### Tuning the phonon-limited electron mobility at 300 K of GaN (wurtzite) through the biaxial strain in the (10-10) plane

The question here is at which biaxial strain in the (10-10) plane the phonon-limited electron mobility at 300 K of GaN (wurtzite) reaches 1550 cm²/(V s), within 20 cm²/(V s), and we answer it with r2SCAN calculations in VASP 6.6.1. The mobility also draws on other calculations: HSE06 bands from VASP, and GGA electron–phonon couplings from Quantum ESPRESSO. Now, runs can be done at -2, -1, 0, +1 and +2 %, but not at any other setting.

First we try +2 %. That gives 1938 cm²/(V s).

The first run lay at the limit of the available settings, and its value is too high. Of the settings left, 0 % is taken next. The result is 1749 cm²/(V s).

A straight line through the last two runs reaches the target at about -2.1 %. The nearest setting we can use is -2 %, and it gives 1540 cm²/(V s).

That is within the tolerance of the target, so the search stops here.